## Finding the strain along [11-20] under uniaxial stress that gives YHSe (P-6m2) the density I want

The question is at which strain along [11-20] under uniaxial stress the density of YHSe (P-6m2) reaches 5.89 g/cm³, within 0.01 g/cm³, and LDA calculations in VASP are used to find it. Runs are only possible at -2.4, -1.2, 0, +1.2 and +2.4 %, so the answer has to come from one of those settings.

A first calculation at 0 % comes out at 5.98 g/cm³. Because stretching a crystal usually lowers its density, a result that is too high points toward +1.2 %. Running that setting gives 5.94 g/cm³. Drawing a straight line through the two most recent points puts the target near +2.7 %, so the next run is at +2.4 %, the closest setting available, and it yields 5.89 g/cm³. This is close enough to the target of 5.89 g/cm³, and the search ends after three runs.